## Selecting from crystals of space group Fm-3m that contain bromine by volume per atom

Here we search 10 crystals of space group Fm-3m that contain bromine for a volume per atom of 33.250 Å³ within 0.600 Å³. We run PBEsol calculations in Quantum ESPRESSO, one candidate after the other. We do know one thing in advance: the mean atomic mass of each candidate, listed below.

| candidate | mean atomic mass (u) |
|---|---|
| Na2TeBr6 | 72.56 |
| K3SbBr6 | 71.85 |
| K2YAgBr6 | 75.44 |
| Ba2NaBrO6 | 47.35 |
| Rb2PtBr6 | 93.94 |
| K2TaBr6 | 82.06 |
| Cs2InAgBr6 | 96.79 |
| Rb2InAgBr6 | 87.30 |
| Cs2TeBrF6 | 58.73 |
| Cs3SbBr6 | 99.99 |

Among crystals of space group Fm-3m that contain bromine, a higher mean atomic mass has mostly gone with a larger volume per atom in earlier results. This tells us where to look first.

We begin with Cs2TeBrF6, which gives 24.518 Å³. Since we are below the target, we move to a higher mean atomic mass. The candidate is K2YAgBr6 (75.44 u), and it gives 33.395 Å³. This crystal meets the target of 33.250 Å³ within the tolerance, so it is the one we were looking for. The search took two runs.